### Selecting from crystals that contain hafnium by band gap

Goal: a band gap of 3.93 eV (tolerance 0.10 eV) among 10 crystals that contain hafnium. Method: PBEsol in VASP 6.6.1, one candidate per run. I took the structures from an earlier relaxation at the PBE level. I list the candidates with their mean atomic mass, which was available before the search.

| candidate | structure | mean atomic mass (u) |
|---|---|---|
| ZrHfNi6 | P-6m2 | 78 |
| Zr3Hf3Ti2O16 | C2 | 48 |
| BaSrHf2O6 | Fm-3m | 68 |
| HfCo6Ge6 | P6/mmm | 74 |
| Zr4HfO10 | R-3m | 47 |
| ZrHfO4 | I-4m2 | 56 |
| Zr2HfCN2 | Immm | 67 |
| HfTiSi2 | Cmmm | 71 |
| LiHf2BiO6 | P4/mmm | 67 |
| HfTiSiGe | Pmma | 82 |

Among crystals that contain hafnium, earlier results indicate that a higher mean atomic mass usually comes with a smaller band gap. This tells me which candidate to try.

1. My first calculation was for HfTiSiGe. It gave 0.00 eV.
2. To bring the value up, I picked ZrHfO4, with a lower mean atomic mass (56 u), and got 3.99 eV.

With this result inside the tolerance, I have found the crystal, after two runs.